Which of 10 films with (010) faces that contain oxygen has an ionisation energy of 6.851 eV, within 0.200 eV? We calculate the ionisation energy one candidate at a time with PBE in SIESTA. The following table gives the mean nearest-neighbour distance of the candidates, taken from earlier calculations.

| candidate | crystal structure | film | mean nearest-neighbour distance (Å) |
|---|---|---|---|
| ZrHfO4(010) | Pmmn | 3.6 Å | 1.9970 |
| Ba2LaTaO6(010) | C2/m | 12.1 Å | 2.1752 |
| HfGeO4(010) | Cmmm | 10.0 Å | 1.9728 |
| BaSrCuO3(010) | Imm2 | 8.1 Å | 2.1500 |
| Ta2O5(010) | Pmmn | 19.5 Å | 1.9223 |
| Na2PtO2(010) | Immm | 4.6 Å | 2.1449 |
| HfSn3O8(010) | Cmmm | 6.9 Å | 2.0374 |
| BaSnO2(010) | P2_1/c | 5.5 Å | 2.2343 |
| Sr2HfO4(010) | Pbam | 10.3 Å | 2.1910 |
| Ba2CuO3(010) | Immm | 8.2 Å | 2.1745 |

Among films with (010) faces that contain oxygen, a larger mean nearest-neighbour distance mostly goes with a lower ionisation energy, according to earlier results. This guides which candidate we try. We start with ZrHfO4(010), which gives 6.144 eV. Too low, so we pick HfGeO4(010), with a smaller mean nearest-neighbour distance of 1.9728 Å, and get 6.833 eV. This is the crystal we look for, and no further candidates are needed.